Pressure as a handle on the density of GeSnTe2 (Pmn2_1)

In this exercise, the pressure is varied until the density of GeSnTe2 (Pmn2_1) lies within 0.040 g/cm³ of 6.543 g/cm³. The density is calculated with rev-vdW-DF2 in CP2K 2026.2. You may choose from 0, 1, 2, 3 and 4 GPa, and no other settings are possible.

We start at 0 GPa and obtain 5.824 g/cm³. So far the result is too low, and it is known that pressure raises the density. The search therefore continues with 1 GPa and obtains 6.053 g/cm³. From a linear estimate based on the last two runs, the target lies near 3.1 GPa. The closest setting we can use is 3 GPa, giving 6.415 g/cm³. A straight line through the last two runs reaches the target at about 3.7 GPa. The nearest available setting is 4 GPa, which gives 6.562 g/cm³. That is close enough to 6.543 g/cm³ to lie within the tolerance, so the search stops after four runs.